Screening crystals that contain barium for a target maximum zone-centre phonon frequency without LO shift

To find a crystal among 13 crystals that contain barium whose maximum zone-centre phonon frequency without LO shift equals 685 cm⁻¹ within 30 cm⁻¹, we calculated the maximum zone-centre phonon frequency without LO shift candidate by candidate using PBEsol in VASP.

The table below gives the known mean atomic mass for every candidate.

```json
[
  {"candidate": "BaAu2", "structure": "P6/mmm", "mean atomic mass (u)": 177},
  {"candidate": "BaTiPbO4", "structure": "I4mm", "mean atomic mass (u)": 65},
  {"candidate": "BaPbCl6", "structure": "R-3m", "mean atomic mass (u)": 70},
  {"candidate": "BaGaSiH", "structure": "P3m1", "mean atomic mass (u)": 59},
  {"candidate": "Ba2CaMoO6", "structure": "Fm-3m", "mean atomic mass (u)": 51},
  {"candidate": "RbBa2PCl2", "structure": "P-6m2", "mean atomic mass (u)": 77},
  {"candidate": "Ba2TaInO6", "structure": "Fm-3m", "mean atomic mass (u)": 67},
  {"candidate": "BaHgSe2", "structure": "R-3m", "mean atomic mass (u)": 124},
  {"candidate": "BaBiAsO6", "structure": "P312", "mean atomic mass (u)": 57},
  {"candidate": "BaSO4", "structure": "Cmcm", "mean atomic mass (u)": 39},
  {"candidate": "Ba2SrPbO", "structure": "P4/mmm", "mean atomic mass (u)": 117},
  {"candidate": "BaSi2", "structure": "P-3m1", "mean atomic mass (u)": 64},
  {"candidate": "Ba3SO2", "structure": "I4/mmm", "mean atomic mass (u)": 79}
]
```

Earlier results for crystals that contain barium link a higher mean atomic mass to a lower maximum zone-centre phonon frequency without LO shift in most cases, and this tendency served as a guide in choosing among them.

The first candidate, Ba2SrPbO, gives a maximum zone-centre phonon frequency without LO shift of 203 cm⁻¹. This is below the target, so we turned to a crystal with a lower mean atomic mass, namely BaSi2 (64 u), which gives 414 cm⁻¹. The value falls short of the target, and we therefore selected BaSO4, whose mean atomic mass of 39 u is lower. Its calculation gives 1077 cm⁻¹. The value exceeds the target, and we therefore selected BaBiAsO6, whose mean atomic mass of 57 u is higher. Its calculation gives 637 cm⁻¹. As the value lies below the target, the search continued with Ba2CaMoO6, which has a lower mean atomic mass of 51 u and gives 801 cm⁻¹. Taken together with the rule that guided the search, the results so far place the desired crystal at a mean atomic mass between 51 u and 57 u. None of the candidates that remain untried falls within this interval, so the search ends here without a match. The closest value obtained was that of BaBiAsO6, at 637 cm⁻¹.